Here the search is over 9 crystals that contain scandium for a minimum direct gap of 3.66 eV, allowing 0.10 eV. The calculations are done one at a time with LDA in Quantum ESPRESSO 7.5. Before these calculations, the structures had been relaxed with a different method, r2SCAN+D3(BJ). The mean atomic mass is already known for every candidate, as listed below.

| candidate | structure | mean atomic mass (u) |
|---|---|---|
| ScHO2 | P2_1/m | 19.49 |
| ScHO2 | Pnma | 19.49 |
| ScSbTe2Se | R3m | 100.18 |
| Sc2Sb2Te3Se3 | Pm | 95.31 |
| ScB5N6 | P-62m | 15.25 |
| ScCl3 | R-3 | 37.83 |
| ScHO2 | R-3m | 19.49 |
| ScHO2 | P6_3/mmc | 19.49 |
| ScHO2 | Cmc2_1 | 19.49 |

To choose the next candidate, it helps that for crystals that contain scandium a higher mean atomic mass has mostly gone with a smaller minimum direct gap in earlier results. The first candidate is ScHO2 (Cmc2_1), with a minimum direct gap of 4.33 eV. Since the result is too high, I moved to a crystal with a higher mean atomic mass, namely ScCl3 (37.83 u), which gives 3.67 eV. This crystal matches the target within tolerance, which ends the search.